Selection of crystals that contain oxygen by volume per atom

The search looked for a volume per atom of 26.45 Å³, within 0.50 Å³, among 14 crystals that contain oxygen. Each candidate was calculated in turn in CP2K at the PBE+D3 level.

The candidates are listed below with their known mean atomic mass.

| candidate | mean atomic mass (u) |
|---|---|
| SrO (zinc blende) | 51.8 |
| Lu3GaO6 (R3) | 69.1 |
| BPO4 (P3_121) | 17.6 |
| PbO (Pbcm) | 111.6 |
| MgCd3O4 (Pm-3m) | 53.2 |
| BaCd3O4 (Pm-3m) | 67.3 |
| ZnSnO2 (P4mm) | 54.0 |
| Sr6GeSnO2 (P4/mmm) | 74.9 |
| SiO2 (P3_221) | 20.0 |
| Zn3CdHg2O6 (Cm) | 67.1 |
| ZnO (zinc blende) | 40.7 |
| CuCNO (R3m) | 26.4 |
| SiO2 (fluorite) | 20.0 |
| Li3BrO (Pm-3m) | 23.3 |

Among crystals that contain oxygen, a higher mean atomic mass had mostly gone with a larger volume per atom in earlier results. The choice was guided by this.

The search began with SrO, which gave 21.91 Å³. Too low. The search moved to a higher mean atomic mass and chose Sr6GeSnO2, at 74.9 u, which gave 26.74 Å³. With this result the crystal sought was found, and no further candidates were calculated.